The shear strain between [110] and [001] is sought at which the minimum direct gap of BaCaTi2O6 (P4/mmm) reaches 2.346 eV, within 0.009 eV. This is answered by calculations with r2SCAN in VASP. Before these calculations, the structures had been relaxed with PBEsol. No settings other than 0, +2.25, +4.5 and +6.75 % can be used for the runs.

The first run is made at 0 %. It gives 2.514 eV. Too high a value was returned by the first run. That run had been made at an extreme setting. For this reason the remaining candidates all lie on one side, and +4.5 % is taken next. The result is 2.435 eV. Moving on in the same direction, +6.75 % is tried. It gives 2.343 eV. The tolerance is met, so no further runs are needed.